## Strain along [001] under uniaxial stress and the band gap of GaP (zinc blende)

This section determines, by HSE06 calculations in VASP 6.6.1, the strain along [001] under uniaxial stress for which the band gap of GaP (zinc blende) is 2.196 eV, within 0.010 eV. The structures used here had been relaxed previously with a separate method, r2SCAN. The setting can take only the values 0, +1.5, +3 and +4.5 %, and no others are available for calculation.

At 0 %, the first run yields 2.276 eV.
At the limit of the range the value obtained was higher than required. The search therefore moves inward to +3 %, for which the calculation gives 2.112 eV.
Drawing a straight line through the two latest results gives about +1.5 % for the target. The run is made at +1.5 %, the nearest available setting, and yields 2.195 eV.
This result lies within the tolerance, and the search ended.